We want to find the pressure at which CdH6C2 (P2_1/c) has an effective electron mass of 0.85 mₑ, to within 0.01 mₑ, using vdW-DF calculations in SIESTA. Before these calculations, all structures were relaxed with HSE06+D3. Calculations are available only at the following settings: 0, 0.5, 1 and 2 GPa.

The first run, at 0 GPa, gives 0.95 mₑ.

Starting at the limit of the range, the first run gave too high a value. The remaining settings all lie on one side of it. Of these, 0.5 GPa comes next. Its run gives 0.90 mₑ.

Drawing a straight line through the two most recent results, the target lies at roughly 1.00 GPa. At the nearest setting, 1 GPa, the result is 0.85 mₑ.

That is close enough to the target of 0.85 mₑ, and the search stops.

For reference, all of the runs discussed so far are collected in the following table in the order in which they were made.

| pressure (GPa) | electron mass (mₑ) |
|---|---|
| 0 | 0.95 |
| 0.5 | 0.90 |
| 1 | 0.85 |